### Searching crystals of four elements for a given maximum zone-centre phonon frequency without LO shift

Task: search 14 crystals of four elements for a maximum zone-centre phonon frequency without LO shift of 721.01 cm⁻¹ within 30.00 cm⁻¹, running MACE-MPA-0 in MACE 0.3.16 for one candidate at a time. Below, mean nearest-neighbour distance for each candidate, taken from earlier calculations.

| candidate | structure | mean nearest-neighbour distance (Å) |
|---|---|---|
| LuYAl2O6 | P4/mmm | 1.9901 |
| TaInPb2O6 | P4/mmm | 2.1778 |
| AgAuPd2Ge2 | P3m1 | 2.6281 |
| Ni2PtRuSi4 | Pm | 2.3541 |
| BaZr2PbO6 | Amm2 | 2.1923 |
| YCuTeO | P3m1 | 2.2808 |
| ScIn3Cu4O8 | P2/m | 1.9390 |
| Ge2Sn2TeO | P4mm | 2.7622 |
| NbWSiC | R3m | 2.2769 |
| NbRuCN | P3m1 | 2.0977 |
| La2MgCdAg4 | P4/mmm | 3.1477 |
| In5BP3N3 | Cm | 2.1153 |
| Ni5Ru2Si2Ge2 | P3m1 | 2.3609 |
| TaNbWC3 | P3m1 | 2.2075 |

Use the trend found earlier for crystals of four elements: a larger mean nearest-neighbour distance mostly means a lower maximum zone-centre phonon frequency without LO shift.

Calculating In5BP3N3 first yields a maximum zone-centre phonon frequency without LO shift of 816.22 cm⁻¹. This is too high, so a crystal with a larger mean nearest-neighbour distance comes next: NbWSiC, with a mean nearest-neighbour distance of 2.2769 Å. It gives 430.93 cm⁻¹. The last two results, on a straight line, meet the target at a mean nearest-neighbour distance of about 2.1552 Å. Nearest among those left: TaInPb2O6, 2.1778 Å, giving 738.42 cm⁻¹. The search ends here: this crystal is the one sought, after three runs.